At what biaxial strain in the (110) plane does Ge (Ia-3) have a volume per atom of 21.57 Å³, to within 0.07 Å³? I find out with calculations in VASP, using r2SCAN. I can only run calculations at the following settings: -1.5, 0, +1.5 and +3 %.

At 0 % the result is 21.11 Å³. I next try +3 %, because the current value is too low and stretching a crystal usually gives it more volume. The run gives 22.10 Å³. A linear estimate from the last two runs puts the target near +1.4 %. I run at +1.5 %, the closest available setting, and get 21.59 Å³. This is within the tolerance, so I stop here.